The aim is to find, among 13 crystals of space group C2, one with a band gap of 1.43 eV (tolerance 0.20 eV). Candidates are calculated one by one using LAK in VASP. Structures were taken as relaxed with r2SCAN prior to the calculations reported here. Each candidate's mean atomic mass, known in advance, is as follows.

| candidate | mean atomic mass (u) |
|---|---|
| TiSeS | 53.0 |
| TiGe2O6 | 32.1 |
| Sc2TaNbO8 | 41.0 |
| Zn3Si2GeP6 | 42.6 |
| HfTiSi3Ge | 63.9 |
| Ti2WSi3Ge3 | 64.6 |
| ZrTiSi2Ge2 | 56.8 |
| NiSi | 43.4 |
| Ti4Si7Ge | 38.4 |
| Sc3Ga2InN6 | 39.4 |
| Mg3Si2GeP6 | 32.3 |
| Al3Mo3SiGe2 | 60.2 |
| Al2GaInB2Sb6 | 82.6 |

Earlier work on crystals of space group C2 suggests that their mean atomic masses and band gaps mostly move in opposite directions, a higher mean atomic mass going with a smaller band gap. That guided the selection here.

Starting with Sc3Ga2InN6, the calculated band gap is 2.28 eV. The value is above the target, so NiSi is chosen for its higher mean atomic mass of 43.4 u. Its result is 0.00 eV. Draw a straight line through the last two results. It reaches the target near a mean atomic mass of 40.9 u. The closest remaining candidate is Sc2TaNbO8 (41.0 u), and it gives 3.89 eV. As the result exceeds the target, the next candidate has a higher mean atomic mass. Zn3Si2GeP6 (42.6 u) yields 1.24 eV. This crystal meets the target within the tolerance, and the search finished after four runs.